### Finding the share of In replaced by Ga that gives In8SbAsP6 (Cm) its desired density

At which share of In replaced by Ga does the density of In8SbAsP6 (Cm) reach 4.81 g/cm³, within 0.02 g/cm³? Calculations with MACE-MPA-0 in MACE are used to answer this question. Calculations are available only at the following settings: 0, 25, 62.5, 75 and 100 %.

The first run, at 62.5 %, gives 4.58 g/cm³. Too low, then, though one run cannot tell which way to adjust. A second run at 25 % produces 4.73 g/cm³. A linear estimate from the two most recent results points to roughly 5 %. The closest setting that can be used is 0 %, and it yields 4.82 g/cm³. That is close enough to the target of 4.81 g/cm³, so the search stops after three runs.